### Data for films with (10-10) faces: locating a given maximum atomic spin moment

The aim is to find which of 10 films with (10-10) faces has a maximum atomic spin moment of 3.92 μB, to within 0.10 μB. The maximum atomic spin moment is calculated with r2SCAN in the unnamed code, one candidate at a time. The structures used had previously been relaxed with PBEsol. Earlier calculations provide the density of states near the Fermi level of every candidate, as listed in the following table.

| candidate | crystal structure | film | DOS within 0.2 eV of the Fermi level (states/eV per atom) |
|---|---|---|---|
| MnPdGe(10-10) | – | 10 Å, Pd at the surface | 0.32 |
| Ni(10-10) | hcp | 16.9 Å | 1.52 |
| CdCoO2(10-10) | R-3m | 5.3 Å | 0.20 |
| NiPd(10-10) | R-3m | 6.1 Å | 0.77 |
| MgCo2(10-10) | P6_3/mmc | 12.3 Å | 0.67 |
| NiCu(10-10) | R-3m | 5.7 Å | 0.82 |
| Hf2Mn5Pd3Ge5(10-10) | – | 10 Å, Hf at the surface | 0.51 |
| Co(10-10) | hcp | 12.8 Å | 0.79 |
| Mn5Pd3Pt2Ge5(10-10) | – | 10 Å, Pt at the surface | 0.33 |
| Co2Rh(10-10) | P-3m1 | 8.9 Å | 0.91 |

Previous work on films with (10-10) faces shows that a higher density of states near the Fermi level usually goes with a smaller maximum atomic spin moment. Within films with (10-10) faces, this serves as a guide when choosing which candidate to calculate. The first calculation, for Hf2Mn5Pd3Ge5(10-10), yields 3.73 μB. That falls short, so the next candidate is Mn5Pd3Pt2Ge5(10-10), with a lower density of states near the Fermi level of 0.33 states/eV per atom. The calculation gives 3.98 μB. The crystal sought has therefore been found, after two runs.